For In2Au (antifluorite), the biaxial strain in the (001) plane is sought at which the electron mean free path at 300 K comes to 15.89 nm (within 0.06 nm). Calculations with PBEsol in the unnamed code were used for this. Runs can only be performed at the following settings: -3, -2, -1 and 0 %.

At 0 %, a value of 15.56 nm is obtained. -2 % was taken next, giving 16.35 nm. This follows because the first run, made at an extreme setting, was too low, so only settings on one side were left.

A straight line through the last two runs reaches the target at about -0.8 %. The nearest available setting is -1 %, which gives 15.91 nm. The result is close enough to the target of 15.89 nm, and three runs were needed in total.